For La3Pt2 (R-3), we search for the share of Pt replaced by Pd that brings the Debye temperature to 83.8 K, accepting any result within 0.6 K. All runs use SevenNet-l3i5 in SevenNet. Runs are available at 33.3, 66.7, 83.3 and 100 % and at no other settings.

A first calculation at 66.7 % returns 87.7 K.

The value lies above the target. One point does not show the direction of change, so we try 100 % next and get 78.3 K.

Fitting a straight line through the last two runs, we expect the target near 81 %. The closest setting available is 83.3 %, and there the result is 83.5 K.

With this result inside the tolerance, we stop after three runs.